Which biaxial strain in the (001) plane gives Li2O (antifluorite) a volume per atom of 8.0 Å³, within 0.1 Å³? Calculations with PBE+D3 in CP2K settle this. We pick the answer from -3, -2, -1 and 0 %, because those are the only settings we can run.

Our first run uses −2 % and returns 7.7 Å³.

The current value is too low. Physics tells us that stretching a crystal usually gives it more volume. On that basis we pick 0 % next and get 8.0 Å³. That is close enough to the target of 8.0 Å³, and the search ends.